Matching a wanted volume per atom within crystals of space group Cmce

To find which of 8 crystals of space group Cmce reaches a volume per atom of 22.05 Å³ within 0.60 Å³, the candidates are calculated in turn with PBE+D3(BJ) in VASP.

For all candidates, the mean atomic mass is available before the search begins. The values are as follows.

| candidate | mean atomic mass (u) |
|---|---|
| LiP2 | 22.96 |
| Cl | 35.45 |
| Br | 79.90 |
| Ga | 69.72 |
| CS2 | 25.38 |
| F | 19.00 |
| I | 126.90 |
| As | 74.92 |

The choice of candidates is guided by earlier results for crystals of space group Cmce: there, a higher mean atomic mass mostly comes with a larger volume per atom.

The first crystal to be calculated is LiP2, and the result is 15.02 Å³. Since the value is too low, a candidate with a higher mean atomic mass is chosen next. This is Ga, whose mean atomic mass is 69.72 u, and its result is 19.39 Å³. To bring the value up, the next candidate should have a higher mean atomic mass. The choice is Br, at 79.90 u, which gives 31.16 Å³. From the last two points, a straight line predicts a mean atomic mass of roughly 72.02 u. The nearest remaining crystal is As, with 74.92 u. It yields 21.76 Å³. That meets the target of 22.05 Å³ within the tolerance, and the search stops after four runs.